## Searching crystals that contain germanium for a chosen volume per atom

The task is to find which of 12 crystals that contain germanium comes to a volume per atom of 17.6 Å³, allowing 0.4 Å³. The candidates are calculated with PBE in VASP, one at a time.

The following table gives the mean atomic mass of all candidates, which is known beforehand.

\begin{tabular}{lrr}
\hline
candidate & structure & mean atomic mass (u) \\
\hline
MnGeN2 & P3m1 & 38.9 \\
Nd2Cr2GeS8 & Cmc2\_1 & 55.5 \\
Ge3Sn2 & R-3m & 91.1 \\
LuY2Fe3Ge6 & Cmmm & 79.7 \\
Sc3Mn2Ge3 & Cmcm & 57.8 \\
TiGeN2O & Cc & 32.9 \\
La2SiGeO7 & Cm & 44.6 \\
Ge5SnN8 & R-3m & 42.4 \\
ZrPtGe & half-Heusler & 119.6 \\
Mn3IrGe & P2\_12\_12\_1 & 85.9 \\
Si5Ge4C & I-4m2 & 44.3 \\
DyY2CoGe2 & Pnma & 90.8 \\
\hline
\end{tabular}

For crystals that contain germanium, previous calculations suggest that a higher mean atomic mass usually goes together with a larger volume per atom. The search made use of this trend. The first candidate is DyY2CoGe2, and its volume per atom comes out as 22.2 Å³. The result lies above the target, so Sc3Mn2Ge3 is tried next, as its mean atomic mass is lower (57.8 u). It gives 17.6 Å³. This result is close enough to the target of 17.6 Å³, so the search ends with this crystal after two runs.